The maximum zone-centre phonon frequency without LO shift of crystals of space group C2/m and the search for a target value

The question was which of 11 crystals of space group C2/m would reach a maximum zone-centre phonon frequency without LO shift of 271.07 cm⁻¹, to within 10.00 cm⁻¹. To answer it, the maximum zone-centre phonon frequency without LO shift was calculated for one candidate after another with PET-OMat-S, using UPET. The known mean atomic mass of the candidates is listed in the next table.

| candidate | mean atomic mass (u) |
|---|---|
| TiW4 | 156.65 |
| Sr4NbSbS8 | 58.69 |
| Y2Sc3AlN6 | 35.31 |
| LuYSc8Ga2N12 | 38.79 |
| Y6ScGaN8 | 47.51 |
| WAs2 | 111.23 |
| Fe5SnN6 | 40.16 |
| MnNiSb6 | 105.52 |
| Pb2BiPS6 | 84.67 |
| YS2 | 51.01 |
| Fe5Co2 | 56.73 |

Earlier results showed a trend for crystals of space group C2/m: those with a higher mean atomic mass mostly had a lower maximum zone-centre phonon frequency without LO shift. This guided which candidate was tried.

The first calculation was for Fe5Co2, and the result was 300.81 cm⁻¹. Because the result was too high, the search turned to a higher mean atomic mass. Sr4NbSbS8, with a mean atomic mass of 58.69 u, gave 347.23 cm⁻¹. For Sr4NbSbS8, the result went the wrong way, against the rule of thumb. The mean atomic mass was therefore not the whole story, and the search continued. Because the result was too high, the search turned to a higher mean atomic mass. Pb2BiPS6, with a mean atomic mass of 84.67 u, gave 309.39 cm⁻¹. The last two results, joined by a straight line, pointed to a mean atomic mass of about 110.98 u. The next candidate was therefore WAs2, with 111.23 u, and it gave 294.19 cm⁻¹. A linear estimate from the last two results placed the target at a mean atomic mass of about 151.63 u. The nearest candidate left was TiW4 (156.65 u), which gave 269.46 cm⁻¹. This was the crystal that was being looked for, so the search ended.